The question is at which thickness of a film with (001) faces the mean nearest-neighbour distance of YSb (rock salt) reaches 3.054 Å, within 0.001 Å. This is answered by calculations with r2SCAN in VASP. Calculations can be carried out at 9.2, 12.2, 15.3 and 18.4 Å only.

The initial run was done at 18.4 Å and yields 3.073 Å. A result that is too high at the edge of the range leaves only one direction open. Accordingly, 12.2 Å was chosen next, giving 3.065 Å. Moving in the same direction, a run at 9.2 Å was made, since the last step did not go far enough. It yields 3.054 Å. This falls within the tolerance, so the search is complete after three runs.

A summary of all runs, in the order of execution, is given here.

```
thickness (Å)  mean nearest-neighbour distance (Å)
18.4                                         3.073
12.2                                         3.065
9.2                                          3.054
```